The lattice parameter a of MgSiN2 (P3m1) should come to 3.2494 Å, within 0.0200 Å. Calculations in the unnamed code with PBEsol show at which share of Si replaced by Sn this happens. Runs are possible only at 0, 25, 50, 75 and 100 %.

We start at 0 % and get 3.0840 Å. The opening run takes an extreme setting. Its value comes out too low, so only the settings on one side stay in play. Next is 25 %, which gives 3.1653 Å. By a straight line through the two latest runs, the target falls at about 51 %. The closest setting, 50 %, yields 3.2485 Å. This lies within the tolerance, so the search ends after three runs.